Matching a target shear modulus within a set of crystals that contain indium

The question is which of 11 crystals that contain indium reaches a shear modulus of 39.0 GPa within 4.0 GPa. Calculations with PET-OMat-S in UPET address one candidate at a time. The table below lists the mean nearest-neighbour distance of every candidate, taken from earlier calculations.

```
candidate    structure  mean nearest-neighbour distance (Å)
LiLu2ZnIn2       P-6m2                                 2.91
Sc2AlIn2N5         R3m                                 2.23
AlGa2In3Sb6       P31m                                 2.75
AlGaIn2Sb4        P3m1                                 2.76
InCoAgSb        Pmn2_1                                 2.63
In5Sb4As           R3m                                 2.81
Sc2AlInN4           Cm                                 2.17
ScIn2N3          P-3m1                                 2.31
ZnIn2S4          P-42m                                 2.41
Al2GaIn             Pm                                 2.85
Al2GaInS6           R3                                 2.43
```

Earlier results for crystals that contain indium show that those with a larger mean nearest-neighbour distance mostly have a lower shear modulus. This guides the choice of candidates.

Candidate 1, ScIn2N3: shear modulus 95.9 GPa. Above target. InCoAgSb, whose mean nearest-neighbour distance is larger at 2.63 Å, gives 24.2 GPa. That is too low. Next comes a crystal with a smaller mean nearest-neighbour distance: Al2GaInS6, at 2.43 Å. It gives 36.5 GPa. This crystal is the one sought. Search complete.